This search determines the biaxial strain in its plane that brings the band gap of GeBiSbTe4 (single layer) to 0.31 eV (tolerance 0.01 eV). Each run is a PBEsol calculation in VASP. Runs are available only at -0.5, 0, +0.5 and +1 %.

We begin at 0 % and obtain 0.34 eV. This is too high, and one run does not show which way to go, so a second run is made at −0.5 %. It gives 0.39 eV. A straight line through the last two runs reaches the target at about +0.30 %. The nearest available setting, +0.5 %, gives 0.29 eV. The search ends without a match. Results for 0 % and +0.5 %, adjacent settings, lie on either side of 0.31 eV, both outside the tolerance. The nearest is +0.5 % at 0.29 eV. Interpolating linearly gives about +0.30 %.